Here are 13 crystals that contain zinc. We want one whose effective electron mass comes to 0.19 mₑ, within 0.01 mₑ. Candidates are calculated one after another with PBEsol in GPAW 26.7.0. Each candidate's band gap is already known from past calculations. The table gathers them in one place.

| candidate | structure | band gap (eV) |
|---|---|---|
| Zn4Be2Se3S3 | Cm | 2.1 |
| Zn2CdHgTe4 | P3m1 | 0.3 |
| Zn6TeSe3S2 | P3m1 | 0.3 |
| Zn2AlCuTe4 | Aem2 | 0.9 |
| MgZn5Te6 | R3 | 1.3 |
| MgZnTe2 | R3m | 1.3 |
| ZnSiAsP | P-4 | 1.1 |
| Zn2SiSnP4 | I-4 | 1.1 |
| MgZn2Se3 | P3m1 | 1.5 |
| Mg3ZnS2O2 | Cmmm | 2.2 |
| ZnIn2Se2S2 | Cmm2 | 1.0 |
| MgZnHg2Te4 | Pmm2 | 0.3 |
| ZnGa2CdCu2S6 | P1 | 0.5 |

The choice of candidates draws on a trend seen in crystals that contain zinc. There, a larger band gap mostly goes with a larger effective electron mass.

1. The first candidate is MgZn2Se3. Its effective electron mass comes out at 0.11 mₑ.
2. The result falls short. We turn to a crystal with a larger band gap: Zn4Be2Se3S3, at 2.1 eV. Its result is 0.18 mₑ.

This crystal matches 0.19 mₑ closely enough. The search is over.